Target: a volume per atom of 9.299 Å³ for ZnSiO3 (R-3), within 0.006 Å³. Parameter: strain along [1-100] under uniaxial stress. Method: MACE-MPA-0 in MACE 0.3.16. Only the settings -1.5, -0.75, 0, +0.75 and +1.5 % can be run.

The first run, at 0 %, gives 9.329 Å³.
The last value is too high. Because stretching a crystal usually gives it more volume, the search moves to −1.5 %. The result there is 9.283 Å³.
The linear estimate is −0.98 %. The next run is therefore at −0.75 %, and it gives 9.303 Å³.
This is within the tolerance, and the search ends.